To find a maximum zone-centre phonon frequency without LO shift of 447 cm⁻¹ within 10 cm⁻¹ among 9 crystals of space group Pm-3m that contain lead, the candidates are calculated one by one with PBEsol in VASP 6.6.1. Earlier calculations provide the volume per atom for all candidates. These values are collected below.

```
candidate  volume per atom (Å³)
SnPb3S4                  25.283
Lu3PbC                   21.008
Ca3PbO                   22.175
Sc3AlPb                  25.864
Ba3PbS4                  30.658
SnPb3Te4                 32.827
Mg3PbB                   19.862
SnPb3Se4                 27.942
SnPb3O                   24.961
```

For crystals of space group Pm-3m that contain lead, earlier results indicate that the volume per atom and the maximum zone-centre phonon frequency without LO shift mostly move in opposite directions: a larger volume per atom tends to accompany a smaller value of maximum zone-centre phonon frequency without LO shift. The choice of candidates follows this.

The first candidate is Mg3PbB, with a maximum zone-centre phonon frequency without LO shift of 535 cm⁻¹. This result is too high, so the next candidate has a larger volume per atom: Lu3PbC, with 21.008 Å³. It gives 453 cm⁻¹. This is the crystal that was looked for, and the search ends.